## Choosing a crystal with a set substitution energy from a group of point defects in crystals that contain carbon

Among 12 point defects in crystals that contain carbon, the aim was to find one with a substitution energy of -0.936 eV, within 0.100 eV. Each candidate was calculated separately with LDA in the unnamed plane-wave code. Before the search, the distance to the site's neighbours of each candidate was collected from earlier calculations:

```
candidate  crystal structure                             defect  mean distance to neighbours (Å)
SrCaAs4C2               Pmmm         Na-doped, cell of 32 atoms                             2.57
YTaC2                   R-3m         Nb-doped, cell of 28 atoms                             2.23
CuC2S2N2                   –  Fe-doped, sheet, cell of 35 atoms                             1.81
TaC                rock salt         Sc-doped, cell of 54 atoms                             2.23
Hf4CN2                I4/mmm          S-doped, cell of 35 atoms                             2.42
ZrHfC                 Pmn2_1         Ti-doped, cell of 24 atoms                             2.15
TiTaNbC3                P3m1         Mo-doped, cell of 24 atoms                             2.18
Nb2CN                   R-3m         Sb-doped, cell of 28 atoms                             2.23
Ti4VCrC4                C2/m          B-doped, cell of 30 atoms                             2.09
NbSiC2                P6_3mc          N-doped, cell of 32 atoms                             1.97
Si3SnC4                P-43m         Al-doped, cell of 64 atoms                             1.98
TiWC2                   R-3m         Cl-doped, cell of 52 atoms                             2.43
```

Earlier results showed a trend for point defects in crystals that contain carbon: those with a larger distance to the site's neighbours mostly had a higher substitution energy. This guided which candidate was tried. For the first candidate, Fe-doped CuC2S2N2, the substitution energy was -1.647 eV. Because the result was too low, the search turned to a larger distance to the site's neighbours. N-doped NbSiC2, with a distance to the site's neighbours of 1.97 Å, gave -2.473 eV. Against the rule of thumb, N-doped NbSiC2 took the result further from the target. The distance to the site's neighbours was clearly not the only thing that counted, and the search went on. Since the result was below the target, I moved to a larger distance to the site's neighbours and took Ti-doped ZrHfC (2.15 Å). This gave 0.173 eV. A linear estimate based on the last two results gave a distance to the site's neighbours of about 2.07 Å. The closest remaining candidate, B-doped Ti4VCrC4 at 2.09 Å, gave 0.698 eV. The result for B-doped Ti4VCrC4 did not follow the rule of thumb and moved away from the target. Other factors besides the distance to the site's neighbours must have played a part, and the search went on. Since the result was above the target, I moved to a smaller distance to the site's neighbours and took Al-doped Si3SnC4 (1.98 Å). This gave -0.926 eV. This crystal was therefore the one sought, found after five runs.